The question was at which pressure the lattice parameter c of TlPbI2Br (P4/mmm) comes to 5.6839 Å, within 0.0200 Å. I answered it by calculations with PET-MAD-S 1.6 in UPET. Runs are possible only at the following settings: 0, 1.5, 3 and 6 GPa.

At 0 GPa, the first calculation gave 5.7943 Å. It is known that pressure usually shortens the lattice parameters. As the value was too high, the next run used 1.5 GPa, and the result was 5.6767 Å. The target is therefore reached at 1.5 GPa, where the value is 5.6767 Å. This required two runs.